### Finding the share of Sr replaced by Ba that gives Sr4CaO5 (I4/m) a chosen electronic permittivity

The aim is to find the share of Sr replaced by Ba that gives Sr4CaO5 (I4/m) an electronic permittivity of 3.56, to within 0.02. Runs with r2SCAN in the unnamed plane-wave code settle the question. Runs are available only at the following settings: 0, 25, 50, 75 and 100 %.

A first run at 25 % yields 3.62.

Too high so far. To find out which way to move, a second run is done at 0 %, with a result of 3.52.

Between 0 % and 25 % there is no available setting, and neither of them comes within the tolerance of the target. The target, 3.56, still lies between their two results. The closer of the pair is 0 %, at 3.52, and a straight-line estimate places the target at about 10 %.